The mean nearest-neighbour distance of WMoSe3S (Pmn2_1) is to be brought to 2.4813 Å (tolerance 0.0006 Å) by varying the biaxial strain in the (010) plane. Each run uses PBE+D3(BJ) in GPAW. Only the following settings are open for runs: -1, -0.5, 0, +0.5 and +1 %.

At 0 % the first run gives 2.4875 Å.

The value is too high. Stretching a crystal usually moves its atoms apart, so the search moves to −0.5 %, which gives 2.4844 Å.

The last two runs, joined by a straight line, put the target near −1.00 %. At −1 %, the nearest setting, the result is 2.4814 Å.

That meets the target 2.4813 Å within tolerance. Search stopped after three runs.